### Selecting one of the crystals of space group P3m1 that contain selenium by its minimum optical phonon frequency

This memo covers a search through 15 crystals of space group P3m1 that contain selenium for a minimum optical phonon frequency of 15.59 cm⁻¹, with a tolerance of 2.00 cm⁻¹. I run PBE calculations in VASP on one candidate at a time.

The candidates and their volumes per atom, taken from earlier calculations, are listed below.

| candidate | volume per atom (Å³) |
|---|---|
| MgZn3Se2S2 | 22.602 |
| ZnCd2HgSe4 | 28.491 |
| HgCdSe2 | 30.388 |
| MgCuSeS | 22.186 |
| ZnCdSe2 | 26.649 |
| Cd5HgTe4Se2 | 34.201 |
| Cd2Hg2SeS3 | 27.500 |
| Cd4Te2SeS | 32.041 |
| Mg4Te2SeS | 29.430 |
| MgZn2Se3 | 24.731 |
| HgPbTeSe | 39.202 |
| Zn3Te2Se | 27.529 |
| Zn4Te2SeS | 25.651 |
| Cd2SnSeS2 | 28.503 |
| CaZrSeC | 26.503 |

Earlier results for crystals of space group P3m1 that contain selenium show that those with a larger volume per atom mostly have a lower minimum optical phonon frequency. This relation guides the choice among the candidates.

1. The first calculation, for CaZrSeC, gives a minimum optical phonon frequency of 103.13 cm⁻¹.
2. The value lies above the target, which points to a larger volume per atom. The next candidate is HgPbTeSe, with 39.202 Å³, and it yields 16.49 cm⁻¹.

This is the crystal I was looking for, so the search ends here.